Among 13 crystals of three elements, one with an effective hole mass of 1.3 mₑ within 0.2 mₑ is sought. Candidates are calculated one after another using r2SCAN in GPAW. The geometries used here come from an earlier relaxation with PBE. Earlier calculations give the minimum direct gap of each candidate, as listed in the following table.

| candidate | minimum direct gap (eV) |
|---|---|
| AlBN2 (P3m1) | 5.474 |
| CsRbAu2 (P4/mmm) | 1.995 |
| AlGa5As6 (Cm) | 0.838 |
| GaAlP2 (P-4m2) | 2.041 |
| Al3Sb2As (P3m1) | 0.756 |
| Mg2GeO4 (P-3m1) | 4.024 |
| Cs2NiF6 (Fm-3m) | 2.491 |
| Li4CdP2 (R-3m) | 1.705 |
| TiSiO4 (I4_1md) | 2.037 |
| HfTeO4 (Cmmm) | 2.024 |
| InB2P3 (R3) | 0.877 |
| LiPbI3 (cubic perovskite) | 1.677 |
| AlGa5N6 (Cm) | 2.615 |

In earlier work on crystals of three elements, crystals with a larger minimum direct gap were mostly found to have a larger effective hole mass. The search uses this tendency to select candidates.

1. The first candidate is CsRbAu2, with an effective hole mass of 0.2 mₑ.
2. As the result falls short of the target, the next candidate has a larger minimum direct gap. This is Cs2NiF6, at 2.491 eV, which gives 5.1 mₑ.
3. A linear estimate from the last two results puts the target near a minimum direct gap of 2.106 eV. The nearest remaining candidate is GaAlP2, at 2.041 eV, which yields 0.3 mₑ.

The search ended without a match. The results so far and the rule that guided the search place the wanted crystal at a minimum direct gap between 2.041 eV and 2.491 eV, but none of the untried candidates lies in that range. The closest result was that of GaAlP2, at 0.3 mₑ.